Among 10 germanium-doped crystals that contain tellurium, one was sought with a change in volume per atom of −0.4 %, within 0.1 %. The rVV10 calculations, run in the unnamed plane-wave code, took one candidate at a time. The distance to the site's neighbours of the candidates had been calculated before, and the values appear in the table below.

\begin{tabular}{lrrr}
\hline
candidate & crystal structure & defect & mean distance to neighbours (Å) \\
\hline
In3Te4 & R-3m & Ge-doped, cell of 28 atoms & 3.045 \\
Zn3In2Te6 & P3m1 & Ge-doped, cell of 33 atoms & 2.868 \\
SnSb4Te7 & P-3m1 & Ge-doped, cell of 36 atoms & 3.104 \\
Bi3SbTe6 & R3m & Ge-doped, cell of 40 atoms & 3.125 \\
Sn2Sb2Te4S & P-3m1 & Ge-doped, cell of 36 atoms & 3.102 \\
Bi3SbTe5Se & Cm & Ge-doped, cell of 40 atoms & 3.073 \\
Bi4Sb2Te8S & C2/m & Ge-doped, cell of 30 atoms & 3.087 \\
Bi4Te3Se3 & Cm & Ge-doped, cell of 30 atoms & 3.024 \\
BiSbTe3 & R3m & Ge-doped, cell of 35 atoms & 3.122 \\
Sb2TeSe2 & R3m & Ge-doped, cell of 35 atoms & 2.921 \\
\hline
\end{tabular}

Previous calculations on germanium-doped crystals that contain tellurium had shown a tendency for the change in volume per atom to be smaller when the distance to the site's neighbours was larger. That tendency guided which candidate came next.

Ge-doped BiSbTe3 was calculated first. Its change in volume per atom came to −1.5 %. Too low, and the search moved to a smaller distance to the site's neighbours, choosing Ge-doped Zn3In2Te6 (2.868 Å), which gave −0.5 %. The match was close enough to −0.4 %, and the search among the crystals ended with this one.